Worked example: the pressure at which ScZnAlC2 (P-4m2) reaches a given volume per atom

The task is to find the pressure at which ScZnAlC2 (P-4m2) has a volume per atom of 12.961 Å³, within 0.030 Å³. Each trial is a PBE calculation in VASP. Runs are available at 0, 1.5, 3, 4.5 and 6 GPa only, so the answer must be sought among these settings.

At 0 GPa the calculation gives 13.608 Å³. As the current value is too high and pressure lowers the volume per atom, the search moves to 3 GPa. This gives 13.276 Å³.

A linear estimate from the last two runs puts the target at roughly 5.8 GPa. The nearest setting we can use is 6 GPa, and there the result is 12.980 Å³. The value is now close enough to 12.961 Å³, and no further runs are needed.